**Screening crystals that contain rubidium by volume per atom**

Which of 10 crystals that contain rubidium has a volume per atom of 14.7 Å³, within 0.7 Å³? The volume per atom is calculated with PET-MAD-S 1.6 in UPET 0.3.1 for one candidate at a time. Listed below is the mean atomic mass of every candidate, which is known in advance.

\begin{tabular}{lr}
\hline
candidate & mean atomic mass (u) \\
\hline
RbScO2 (P6\_3/mmc) & 40.61 \\
Rb2InAgCl6 (Fm-3m) & 60.63 \\
Rb2K2ZnP2 (R3m) & 53.78 \\
RbLiS (P4/nmm) & 41.49 \\
Rb2Sn2H5Br (P4/mmm) & 49.33 \\
Rb6CuAuO2 (P-6m2) & 80.53 \\
Rb2GaAuCl6 (Fm-3m) & 65.03 \\
RbK2Au3Sb2 (R3m) & 124.76 \\
CsRbSnF6 (P3m1) & 50.12 \\
RbSrInP2 (P-4m2) & 69.97 \\
\hline
\end{tabular}

Among crystals that contain rubidium, a higher mean atomic mass has mostly gone with a larger volume per atom in earlier results, and this guides the search.

The search starts with RbSrInP2, which gives 37.4 Å³. Since the result is too high, the next candidate has a lower mean atomic mass. This is RbScO2, at 40.61 u, and it gives 14.7 Å³. Since this is within the tolerance of the target value, this crystal is the one that was looked for, found after two runs.